The task is to find which of 15 crystals that contain molybdenum has a formation energy of -1.0727 eV/atom, within 0.0900 eV/atom. The formation energy is calculated for one candidate at a time, with r2SCAN+rVV10 in the unnamed plane-wave code.

Each candidate has already had its mean nearest-neighbour distance calculated, and these earlier results are summarised below.

```
candidate    structure  mean nearest-neighbour distance (Å)
W2Mo2Te7Se          Pm                                 2.71
WMoO6           Pmn2_1                                 1.77
NbMoSi3C5           Cm                                 1.91
MoO3              Cmcm                                 1.79
CrMo3O12            Pm                                 1.72
WMoSe4            Pmma                                 2.53
TaWMoS6             Cm                                 2.41
Cr2WMoSi8          P-1                                 2.51
NbMoTe4          P-6m2                                 2.76
TiTaMo2O8         Pmm2                                 2.02
TaMoS4           P-6m2                                 2.44
Mo4Te3Se3S2       P3m1                                 2.56
Nb2Co3Mo          R-3m                                 2.54
MgMoPb2O6         I4/m                                 2.07
TaMoSe4             Cm                                 2.55
```

Within crystals that contain molybdenum, those with a larger mean nearest-neighbour distance have in earlier results mostly shown a higher formation energy, so the mean nearest-neighbour distance serves as a guide when choosing among the candidates. For the first candidate, TaMoSe4, the calculation gives -0.8336 eV/atom. Since the result is above the target, we turn to a crystal with a smaller mean nearest-neighbour distance, namely TaMoS4 (2.44 Å). It gives -1.1564 eV/atom. The search is thus finished after two runs, since this crystal is the one we set out to find.